A target elastic constant C11 among crystals that contain indium

We screen 8 crystals that contain indium for an elastic constant C11 of 47.3 GPa, with a tolerance of 4.0 GPa. Each calculation uses r2SCAN in the unnamed code and treats a single candidate. The table gives the mean nearest-neighbour distance of the candidates, taken from earlier calculations.

```
candidate      structure  mean nearest-neighbour distance (Å)
Ga5InAs6            P3m1                                 2.47
In2Au          CdI2 type                                 2.83
Li2InPt            F-43m                                 2.74
AlInAu2O4           R-3m                                 2.05
LiInCo4Se8         F-43m                                 2.42
Ga2InAs2P           P3m1                                 2.46
InBP2              P-4m2                                 2.18
In2Pt       antifluorite                                 2.77
```

The choice of candidates follows a trend in earlier results for crystals that contain indium. There, a larger mean nearest-neighbour distance mostly comes with a lower elastic constant C11. We compute In2Pt first and obtain 145.9 GPa. The value lies above the target, so we move to a larger mean nearest-neighbour distance. In2Au has 2.83 Å and gives 50.0 GPa. It matches 47.3 GPa within the tolerance. The search ends after two runs.